## Using biaxial strain in the (001) plane to adjust the volume per atom of NiSi2 (fluorite)

The question is this. At which biaxial strain in the (001) plane does the volume per atom of NiSi2 (fluorite) reach 13.337 Å³, within 0.030 Å³? We answer it with calculations using PET-MAD-S 1.6 in UPET. Only a fixed set of settings can be run: -1.5, 0, +1.5 and +3 %.

Our first run is at +1.5 %. It yields 13.116 Å³. Here the result is too low. Since stretching a crystal usually gives it more volume, we can tell where to look rather than guess. The next run uses +3 %, and it yields 13.353 Å³. That is close enough to 13.337 Å³, and we can stop here.